### Targeting a given Fermi velocity within crystals of the Cu3Au type

Calculations with r2SCAN in VASP 6.6.1 were performed for one candidate at a time, to identify which of 8 crystals of the Cu3Au type has a Fermi velocity of 8.47 ×10⁵ m/s within 0.20 ×10⁵ m/s. The structures used in these calculations had previously been relaxed with PBE.

For all candidates, the mean atomic mass is already known and is given in the following table.

| candidate | mean atomic mass (u) |
|---|---|
| FePd3 | 93.78 |
| Au3Pd | 174.33 |
| LiPd3 | 81.55 |
| Li3Fe | 19.17 |
| FeNi3 | 57.98 |
| LaBi3 | 191.46 |
| Co3Pd | 70.80 |
| FePt3 | 160.27 |

The choice of candidates relied on earlier results for crystals of the Cu3Au type, in which the Fermi velocity is mostly higher where the mean atomic mass is higher.

Starting with FePt3, the Fermi velocity comes out as 4.23 ×10⁵ m/s.

The value lies below the target. LaBi3, whose mean atomic mass is higher at 191.46 u, was calculated next and gives 8.42 ×10⁵ m/s.

The result matches the target of 8.47 ×10⁵ m/s within the tolerance, so this is the crystal sought.